Which of the 8 barium-doped crystals that contain oxygen reaches a change in volume per atom of 3.50 %, within 0.30 %? To answer this, HSE06 calculations in the unnamed code are run for one candidate at a time. Listed below is the distance to the site's neighbours of every candidate, as obtained in earlier calculations.

| candidate | crystal structure | defect | mean distance to neighbours (Å) |
|---|---|---|---|
| CaWO4 | I4_1/a | Ba-doped, cell of 24 atoms | 2.6596 |
| KNbO3 | Amm2 | Ba-doped, cell of 30 atoms | 2.8077 |
| SrSiO3 | cubic perovskite | Ba-doped, cell of 40 atoms | 2.6338 |
| HfSiO4 | I4_1/amd | Ba-doped, cell of 48 atoms | 2.4607 |
| Sr2GeO4 | Ama2 | Ba-doped, cell of 28 atoms | 2.5366 |
| MgO2 | Pa-3 | Ba-doped, cell of 48 atoms | 2.5296 |
| SrTiO3 | I4/mcm | Ba-doped, cell of 40 atoms | 2.3236 |
| K2Ge2Pb2O7 | P-3 | Ba-doped, cell of 39 atoms | 2.7628 |

In earlier results for barium-doped crystals that contain oxygen, the change in volume per atom is mostly smaller where the distance to the site's neighbours is larger. This is used to choose the next candidate. A first calculation, for Ba-doped K2Ge2Pb2O7, yields a change in volume per atom of -1.88 %. Since the result is below the target, the next candidate has a smaller distance to the site's neighbours. The choice is Ba-doped MgO2 (2.5296 Å), which gives 5.02 %. The last two results, joined by a straight line, point to a distance to the site's neighbours near 2.5810 Å. Next is Ba-doped Sr2GeO4, whose distance to the site's neighbours of 2.5366 Å is closest, and it gives 1.88 %. Here the screening comes to an end with no hit. The rule behind the search, together with the results so far, calls for a distance to the site's neighbours between 2.5296 Å and 2.5366 Å, and the list of untried candidates holds none in that range. With 5.02 %, the value for Ba-doped MgO2 was the closest.